We want to find the biaxial strain in the (001) plane at which the volume per atom of WMo4 (Fmmm) reaches 15.89 Å³, within 0.02 Å³. To answer this, we run MACE-MPA-0 calculations in MACE. Only the following settings can be computed: -1, 0, +1 and +2 %.

A first run at 0 % gives a value of 15.74 Å³.

We know that stretching a crystal usually gives it more volume. With the current value too low, this points to +1 % as the next setting, and the run there gives 15.90 Å³.

Since this falls within the tolerance, the search ends after two runs.

Between the runs, a value of exactly 15.89 Å³ would be expected at roughly +0.94 %.